We want to find the biaxial strain in the (0001) plane at which Ba2LaTaO6 (R-3) has a mean nearest-neighbour distance of 2.2276 Å, allowing 0.0020 Å either way. Each run is a calculation with PBE in VASP 6.6.1. Runs are available at 0, +1, +2 and +3 % and at no other settings.

Starting at 0 %, the calculation returns 2.2052 Å.
A value that is too low can be corrected with some basic physics: stretching a crystal usually moves its atoms apart. So we move to +2 %. This gives 2.2273 Å.
That result is close enough to 2.2276 Å, and we can stop.